**Tuning the volume per atom of Sr3ZrTi2O9 (Cmmm) by biaxial strain in the (001) plane**

Which biaxial strain in the (001) plane gives Sr3ZrTi2O9 (Cmmm) a volume per atom of 12.780 Å³, within 0.030 Å³? This is determined with MACE-MPA-0+D3(BJ) in MACE. Calculations can be run at -2.25, -1.5, -0.75 and 0 % only.

A first run at 0 % yields 12.857 Å³. So far the result is too high, and because stretching a crystal usually gives it more volume, the search moves to -0.75 %: 12.719 Å³. The search ends without a match. The results for -0.75 % and 0 %, which are neighbours, bracket 12.780 Å³, yet both fall outside the tolerance. The closest is -0.75 % at 12.719 Å³, and linear interpolation puts the target near -0.42 %.